### Finding the strain along a shortest lattice vector under uniaxial stress that gives Mo2SeS3 (single layer) a target minimum direct gap

To find the strain along a shortest lattice vector under uniaxial stress that brings the minimum direct gap of Mo2SeS3 (single layer) to 1.769 eV (within 0.004 eV), I ran a series of PW91 calculations with VASP. The crystal structures were relaxed beforehand with PBEsol, not with the method used for these values. The choice is limited to -1.6, -0.8, 0, +0.8 and +1.6 %, so any answer has to be one of those.

The run at 0 % is the starting point, and it yields 1.734 eV. Too low, but a single run doesn't show the trend. A second run at +0.8 % gives 1.704 eV. Fitting a straight line to the last two runs suggests −0.93 %. The closest setting on offer is −0.8 %, and the result is 1.758 eV. Right direction, not far enough yet. The run at −1.6 % gives 1.769 eV. That meets the target within the tolerance, and the search ends here.